# GaAlP2 (R3m) and biaxial strain in the (0001) plane: a step-by-step search for a wanted volume per atom

Our question is at what biaxial strain in the (0001) plane the volume per atom of GaAlP2 (R3m) reaches 21.4 Å³, allowing a tolerance of 0.1 Å³. To answer it, we run calculations with PBEsol in VASP. Only 0, +1.2, +2.4 and +3.6 % are available as settings for the runs, and any answer must be chosen from among them.

The first run is made at 0 % and gives a value of 20.3 Å³.

Because the current value is too low, we need to push it the other way. Here a basic physical fact helps: stretching a crystal usually gives it more volume. Following it, we choose +1.2 % and obtain 20.7 Å³.

A straight line through the last two runs reaches the target at about +3.3 %. The nearest setting available is +3.6 %, and it gives 21.4 Å³.

The result lies within the tolerance, which means the search is finished. Reaching 21.4 Å³ took three runs.